This search asks at which strain along [001] under uniaxial stress PtMo (Pmma) reaches a volume per atom of 15.134 Å³, within 0.008 Å³. VASP 6.6.1 with r2SCAN supplies the values. The available runs use -1, -0.5, 0, +0.5 and +1 %, and nothing lies in between.

Starting at 0 %, we find 15.169 Å³.

So far the value is too high. We know that stretching a crystal usually gives it more volume. This points to -1 % as the next setting, and it yields 15.094 Å³.

A linear estimate gives about -0.47 %. Since -0.5 % is the nearest available setting, we run it and get 15.131 Å³.

With this value inside the tolerance, no further run is needed.